Goal: find the shear strain between [001] and [110] at which AlSb (zinc blende) has a minimum direct gap of 2.10 eV (±0.02 eV). All runs used HSEsol in VASP. Relaxation was done separately, with PBEsol. Runs are only available at 0, +1.8, +3.6 and +5.4 %.

The first run, at 0 %, gives 2.30 eV. The value from the first run, at the edge of the available settings, is too high. That leaves one direction only, and +1.8 % gives 2.21 eV.

A linear estimate from the last two runs points to about +4.0 %, so I ran the nearest setting, +3.6 %: 2.09 eV. Close enough to 2.10 eV, so that ends the search after three runs.

Every run above is in the table below, in the order it was made.

\begin{tabular}{lr}
\hline
strain (\%) & minimum direct gap (eV) \\
\hline
0 & 2.30 \\
1.8 & 2.21 \\
3.6 & 2.09 \\
\hline
\end{tabular}